This section looks for the strain along [001] under uniaxial stress at which WSi2 (I4/mmm) has a density of 10.03 g/cm³. A deviation of 0.01 g/cm³ is allowed. The calculations use PBEsol in CP2K 2026.2. We were limited to runs at -2, -1, 0, +1 and +2 %.

The search begins at 0 %. Here the result is 9.90 g/cm³. So far the result is too low. Since stretching a crystal usually lowers its density, the next setting should be −2 %. The run with −2 % gives 10.03 g/cm³. The result matches 10.03 g/cm³ within the tolerance. So the search stops after two runs.